Search over strain along [010] under uniaxial stress for WTe2 (Pmn2_1), target volume per atom 24.662 Å³ within 0.010 Å³, using PBE+D3(BJ) in VASP 6.6.1. Only -2, -1, 0, +1 and +2 % are available as settings.

The first setting, +1 %, gives 24.768 Å³.

The result so far is too high, and stretching a crystal usually gives it more volume. -1 % is therefore next and gives 24.658 Å³.

The target of 24.662 Å³ is met within tolerance, so the search stops here.

By interpolation between runs, 24.662 Å³ itself lies at about -0.93 %.